Which of these 11 crystals that contain titanium has a volume per atom of 10.9 Å³, within 0.2 Å³? We calculate the volume per atom with PBEsol in VASP, one candidate at a time. Here are the candidates together with their known mean atomic mass.

| candidate | structure | mean atomic mass (u) |
|---|---|---|
| Ti3Ta2CuPt4 | P4mm | 134.9 |
| Ti4Ni3PtGe4 | P-43m | 71.1 |
| Ti4MoN5 | P-6m2 | 35.7 |
| Ba2SrTi4PbO12 | Cm | 47.6 |
| TiNbN2 | P321 | 42.2 |
| SrZrTiPbO6 | F-43m | 53.0 |
| TiSn2BiO6 | Fm-3m | 59.0 |
| TiNi6Si3Ge3 | P-6m2 | 54.0 |
| Zr2TiTa5Si4 | Cmm2 | 104.0 |
| TiCu4S4 | I-42m | 47.8 |
| Hf2Ti6CN3 | C2/m | 58.2 |

Earlier results for crystals that contain titanium show that those with a higher mean atomic mass mostly have a larger volume per atom. We use this to guide the choice.

1. The first candidate is SrZrTiPbO6, and its volume per atom comes out as 13.0 Å³.
2. Too high. We therefore choose Ti4MoN5, with a lower mean atomic mass of 35.7 u, and obtain 9.6 Å³.
3. Drawing a straight line through the two latest results, we expect the target at a mean atomic mass of about 42.3 u. We take TiNbN2, at 42.2 u, and obtain 10.8 Å³.

So this crystal fits the target within the tolerance, and we stop here.